Here is how I searched 11 crystals of three elements for a longitudinal speed of sound of 5.570 km/s, within 0.200 km/s. The runs used rev-vdW-DF2 in CP2K 2026.2, one candidate at a time. For guidance I used the mean atomic mass, which is known for all of them:

```
candidate	structure	mean atomic mass (u)
Ge2TeS	P4/mmm	76.23
KSnP	P6_3mc	62.93
Pb2TeS	P4/mmm	143.51
Li2AlAg	F-43m	37.18
SrTaO3	cubic perovskite	63.31
GaAlN2	P-4m2	31.18
B3AsP2	Imm2	28.22
Al3SbAs2	Imm2	58.76
Ge2SeS	Pm	64.07
Hg2SeS	P-4m2	128.05
GaInN2	P-4m2	53.14
```

The choice follows a trend seen for crystals of three elements: where the mean atomic mass is higher, the longitudinal speed of sound is mostly lower. I started with Ge2SeS, which gave 4.010 km/s. The value was too low, so the next candidate needed a lower mean atomic mass. GaAlN2 has 31.18 u. Its result was 8.418 km/s. The last two results, on a straight line, call for a mean atomic mass near 52.43 u. Among the remaining crystals, GaInN2 is closest with 53.14 u. Its result was 6.095 km/s. A straight line through the two latest results hits the target at a mean atomic mass of about 58.10 u. The best match left is Al3SbAs2, at 58.76 u, and it gave 5.330 km/s. The search came up empty after four runs. For a target of 5.570 km/s, the results and the search rule say the mean atomic mass should lie between 53.14 u and 58.76 u. No untried candidate does. Al3SbAs2 was the closest, at 5.330 km/s.